# Share of Si replaced by C required for a target volume per atom in SiO2 (P6_222)

Target: a volume per atom of 8.031 Å³ for SiO2 (P6_222), to within 0.300 Å³. Variable: share of Si replaced by C. Calculations: PBEsol, GPAW. Calculations are available only at 0, 33.3, 66.7 and 100 %.

Starting at 33.3 %, the value obtained is 11.730 Å³. Too high, and with a single point the direction is undetermined. A second run at 100 % yields 8.066 Å³. This satisfies the tolerance for the target value 8.031 Å³, and the search ends after two runs.